Among 11 crystals of space group P6_3/mmc, one with a band gap of 0.6 eV, within 0.1 eV, is sought. Each candidate gets a separate r2SCAN+rVV10+SOC calculation in the unnamed code.

From earlier calculations, the candidates have the following mean nearest-neighbour distances:

| candidate | mean nearest-neighbour distance (Å) |
|---|---|
| WS2 | 2.41 |
| InTe | 2.81 |
| MoTe2 | 2.72 |
| WO2 | 2.03 |
| InSe | 2.64 |
| MoS2 | 2.40 |
| WSe2 | 2.53 |
| InS | 2.52 |
| MoSe2 | 2.53 |
| WTe2 | 2.72 |
| ScInS2 | 2.72 |

Within crystals of space group P6_3/mmc, earlier results indicate that the band gap is mostly smaller where the mean nearest-neighbour distance is larger. This guides which candidate comes next.

For WSe2, the first candidate, the band gap comes out as 1.0 eV. Since the result lies above the target, MoTe2 comes next, with a larger mean nearest-neighbour distance of 2.72 Å. Its value is 0.9 eV. Above the target. Next is InTe, whose mean nearest-neighbour distance is larger at 2.81 Å, giving 0.6 eV. The search ends here. This crystal meets the target of 0.6 eV.